Among 8 crystals that contain silver, one is to be found whose mean nearest-neighbour distance equals 2.794 Å within a tolerance of 0.030 Å. The candidates are calculated one after another, with PBE+D3(BJ) in the unnamed plane-wave code.

Below, each candidate is listed together with its known mean atomic mass.

| candidate | mean atomic mass (u) |
|---|---|
| AgO2 (Cmcm) | 46.62 |
| InAgBr4 (P3m1) | 90.38 |
| AgBiO2 (P4mm) | 87.21 |
| AgBiAsI (R3m) | 129.67 |
| AgBiSbI (R3m) | 141.38 |
| InAgO2 (P4/mmm) | 63.67 |
| AgGaS2 (P-6m2) | 60.43 |
| AgBiPCl (Pmn2_1) | 95.82 |

Earlier results for crystals that contain silver show that those with a higher mean atomic mass mostly have a larger mean nearest-neighbour distance. This is used to guide the choice of the next candidate.

The first candidate is AgGaS2, and its mean nearest-neighbour distance is found to be 2.362 Å. This is too low, so a crystal with a higher mean atomic mass is taken next: AgBiPCl, whose mean atomic mass is 95.82 u. It gives 2.553 Å. Drawing a straight line through the two most recent results places the target near a mean atomic mass of 140.47 u. The candidate closest to this is AgBiSbI (141.38 u), which yields 2.974 Å. From a linear estimate based on the last two results, the target should be met at a mean atomic mass near 121.90 u. The closest candidate left is AgBiAsI, with 129.67 u, for which 2.879 Å is obtained. On the basis of the results obtained and the rule used to guide the search, the required crystal is expected to have a mean atomic mass between 95.82 u and 129.67 u. None of the candidates not yet calculated falls within this interval. The closest value found is that of AgBiAsI, 2.879 Å, and the search is therefore ended after four runs.